Finding the biaxial strain in the (0001) plane that gives WSeS (P-6m2) a set effective hole mass

At which biaxial strain in the (0001) plane does the effective hole mass of WSeS (P-6m2) come to 0.64 mₑ, within 0.01 mₑ? We find out with r2SCAN in VASP. PBE+D3(BJ) provides the relaxed structures. The calculations here start from them. Our data set gives results at -1, 0, +1 and +2 % only.

The search starts at 0 %, with a result of 0.68 mₑ. The value is too high. One run does not show which way to go, so we try +2 %. It gives 0.62 mₑ. A straight line through the last two runs reaches the target at about +1.3 %. The nearest available setting is +1 %. It gives 0.64 mₑ. The result is within the tolerance, so no further run is needed.